The search ran over 16 crystals that contain aluminium, looking for a formation energy of -2.74 eV/atom within 0.10 eV/atom. Candidates were calculated one after another with MACE-MPA-0 in MACE. Earlier calculations had already given us the mean nearest-neighbour distance of all the candidates. They are listed here.

```
candidate,structure,mean nearest-neighbour distance (Å)
MgAl3GaCuO8,R3m,1.95
AlCu2Mo,P4/mmm,2.57
HfAl2PbO6,R32,2.00
LaScAlBiO6,R3,2.05
BaCaAl4Ga4,Cmmm,2.78
Al2Cu,antifluorite,2.51
YScAlN3,Imm2,2.16
YSc2Al2N5,R-3m,2.18
Mg2Sc2AlGaO8,Pm,1.96
TiAlIr2,P4/mmm,2.67
AlMoB,Cmcm,2.16
LaAl7Au3,R-3c,2.67
EuAlPtGe2,Imm2,2.62
NbAl2SbO8,Cm,1.88
AlAgSn,I4mm,2.90
YSc2AlN4,P4mm,2.14
```

We relied on a trend from earlier results for crystals that contain aluminium: a larger mean nearest-neighbour distance mostly came with a higher formation energy.

1. The first candidate was Mg2Sc2AlGaO8, and its formation energy came out as -3.04 eV/atom.
2. With the result below the target, we chose LaScAlBiO6, which had a larger mean nearest-neighbour distance at 2.05 Å, and got -2.81 eV/atom.

So this crystal was the one, and the search ended.